To locate the biaxial strain in the (001) plane giving a minimum direct gap of 0.928 eV (within 0.006 eV) for Na2LiCo3O6 (C2/m), a series of PBE calculations was run in CP2K 2026.2. The grid of settings comprised -3, -1.5, 0, +1.5 and +3 % only.

At 0 %, the initial calculation yielded 0.958 eV.

A second run was needed to determine the direction, because the value was too high. At -3 % it gave 1.008 eV.

According to a linear estimate based on the last two runs, the target lay at about +1.8 %. The next run was therefore made at +1.5 %, giving 0.929 eV.

With this result inside the tolerance, the search ended.